Calculations with MGGAC in VASP, done for one candidate at a time, are used to find which of 8 crystals of three elements has an extinction coefficient at 589 nm of 2.98, within 0.10. Geometries come from an earlier relaxation with r2SCAN.

Listed below is the band gap for each candidate, as found in earlier calculations.

| candidate | structure | band gap (eV) |
|---|---|---|
| TiSnBr6 | Fm-3m | 1.5 |
| Pb3Te2Se | I4/mmm | 0.9 |
| TiSnF6 | Fm-3m | 2.5 |
| YCuS2 | P-4m2 | 1.8 |
| Lu3AlN | Pm-3m | 0.0 |
| Y3AlN | Pm-3m | 0.0 |
| Ge3Te2Se | I4/mmm | 0.2 |
| CuInS2 | P-4m2 | 0.6 |

Among crystals of three elements, a larger band gap has mostly gone with a lower extinction coefficient at 589 nm in earlier results, and the search uses this as a guide.

First comes TiSnBr6, whose extinction coefficient at 589 nm comes out as 0.30. For Lu3AlN, chosen for its smaller band gap of 0.0 eV after a result that was too low, the calculation gives 2.97. With this crystal found, the search is complete after two runs.